For YMnO3 (P6_3/mmc), I searched for the biaxial strain in the (10-10) plane that gives a density of 5.038 g/cm³ within 0.007 g/cm³, using calculations with PBE in GPAW 26.7.0. Only -1, 0, +1 and +2 % could be used as settings in my runs.

I began with a run at 0 %, which gave 4.998 g/cm³. The value so far was too low. Since stretching a crystal usually lowers its density, I moved to -1 %, which gave 5.043 g/cm³. That is close enough to the target of 5.038 g/cm³, and the search ended after two runs.